This search addresses the pressure at which Sc2Ge2O7 (C2/m) attains a mean nearest-neighbour distance of 1.8100 Å (tolerance 0.0020 Å), using VASP at the BEEF-vdW level. The search was confined to the discrete settings 0, 3, 6, 9 and 12 GPa.

The first run, at 12 GPa, gives 1.7962 Å.

9 GPa was tried next, because the value so far was too low and pressure usually brings the atoms closer together. It gave 1.8028 Å.

Linear estimation based on the last two runs gives a setting of about 5.7 GPa. The run at 6 GPa, the closest available, results in 1.8099 Å.

With this value, the target of 1.8100 Å is reached within the tolerance after three runs, and the search was stopped.

The runs are summarized below in chronological order.

```
pressure (GPa)  mean nearest-neighbour distance (Å)
12                                           1.7962
9                                            1.8028
6                                            1.8099
```